# Setting the mean nearest-neighbour distance of ZnS (zinc blende) through the choice of strain along [111] under uniaxial stress

Task: find the strain along [111] under uniaxial stress at which ZnS (zinc blende) has a mean nearest-neighbour distance of 2.3113 Å ± 0.0009 Å, using PBEsol in Quantum ESPRESSO 7.5. No setting other than -1.5, -0.75, 0, +0.75 and +1.5 % can be run.

The first run, at 0 %, gives 2.3170 Å. The value so far is too high. Since stretching a crystal usually moves its atoms apart, the next setting is −0.75 %, which gives 2.3111 Å. That meets the target 2.3113 Å within the tolerance. Search complete after two runs. Interpolation between runs puts the exact value of 2.3113 Å at about −0.725 %.